The question is which of 12 crystals of space group I4/mmm that contain oxygen reaches a transverse speed of sound of 3.35 km/s, to within 0.07 km/s. Each candidate is calculated separately with MACE-MPA-0, using MACE 0.3.16. Each candidate's volume per atom is known from earlier calculations. The values are:

| candidate | volume per atom (Å³) |
|---|---|
| Sr2AlO4 | 13.4 |
| Ba3In2O6 | 18.1 |
| Sr3Rh2O7 | 13.6 |
| Ba4ZnCu2HgO8 | 18.5 |
| Sr3Al2O6 | 13.2 |
| La2YO2 | 28.5 |
| Zr3Hf2O10 | 11.2 |
| Ba3Bi2O6 | 20.0 |
| Sr4As2O | 27.9 |
| Mg4ZnO5 | 9.8 |
| Sr4Bi2O | 32.0 |
| Sr4Sb2O | 31.0 |

To decide which candidate to try, we use what is known about crystals of space group I4/mmm that contain oxygen. Earlier results show that those with a larger volume per atom mostly have a lower transverse speed of sound. Starting with Mg4ZnO5, we obtain 4.94 km/s. Too high. Following the rule of thumb, we pick Sr4As2O, with a larger volume per atom of 27.9 Å³. The result is 2.56 km/s. Linear estimate from the last two results: volume per atom about 21.9 Å³. The nearest remaining candidate, Ba3Bi2O6 at 20.0 Å³, gives 2.22 km/s. Ba3Bi2O6 gives a result further from the target, although the rule of thumb suggested otherwise. Other factors besides the volume per atom play a role. The search continues. To raise the result, we choose a smaller volume per atom. The candidate Zr3Hf2O10 (11.2 Å³) gives 3.40 km/s. The result lies within the tolerance around the target, which makes this crystal the answer to the search.